Adjusting strain along [1-100] under uniaxial stress in Ta2Nb3VN6 (P3m1) until the density matches the target

Question for this entry: at which strain along [1-100] under uniaxial stress does the density of Ta2Nb3VN6 (P3m1) come to 10.10 g/cm³ (within 0.01 g/cm³)? I answer it with PET-MAD-S 1.6 runs in UPET. For this, I am restricted to runs at 0, +1, +2 and +3 %.

Starting at +1 %, I get 10.16 g/cm³.

So far the result is too high. I know that stretching a crystal usually lowers its density, so the next setting to try was +2 %. It gave 10.10 g/cm³.

Good enough: the result is within tolerance, and I made two runs in total.